The question for TiWO5 (Pmn2_1) is which biaxial strain in the (001) plane gives a minimum direct gap of 1.47 eV within 0.02 eV. Runs with PBEsol in VASP settle it. The available runs cover -0.5, 0, +0.5 and +1 % and no other settings.

The search begins at 0 %, which gives 1.25 eV. Too low, but a single run does not tell us the direction. At −0.5 % the result is 1.14 eV.

A linear estimate from the last two runs puts the target near +1.00 %. We run at +1 %, the closest available setting, and obtain 1.47 eV. The result is close enough to 1.47 eV, and no further runs are needed.